**A screen of crystals of two elements for a desired band gap**

This section seeks, among 11 crystals of two elements, a crystal whose band gap equals 1.070 eV to within 0.100 eV, with each candidate calculated in turn using PBE as implemented in GPAW 26.7.0.

Earlier calculations have already provided the mean nearest-neighbour distance for every candidate, and these values are collected below.

```
candidate	structure	mean nearest-neighbour distance (Å)
SnO2	I-4	1.9596
Ge5C3	P3m1	2.0038
ZrO2	rutile	2.1100
Al2Se3	R-3c	2.5466
LiAu	P2/m	2.6869
RhRu2	C2/c	2.6623
YN	zinc blende	2.2810
LiCl	rock salt	2.5708
In2Cu	I4/mcm	2.8119
NiRh	P4/mmm	2.5911
Zn3P2	P4_2/nmc	2.3675
```

For crystals of two elements, earlier results indicate that a larger mean nearest-neighbour distance mostly comes with a smaller band gap. This relation is used to direct the search. The search opens with SnO2, for which the band gap comes to 2.267 eV. With the value too high, the next choice is ZrO2, which has a larger mean nearest-neighbour distance of 2.1100 Å and gives 3.585 eV. Against the rule of thumb, ZrO2 takes the value further from the target, so the mean nearest-neighbour distance evidently does not decide the outcome on its own. The search goes on from here. With the value too high, the next choice is Al2Se3, which has a larger mean nearest-neighbour distance of 2.5466 Å and gives 1.032 eV. It follows that this is the crystal being looked for, found after three runs.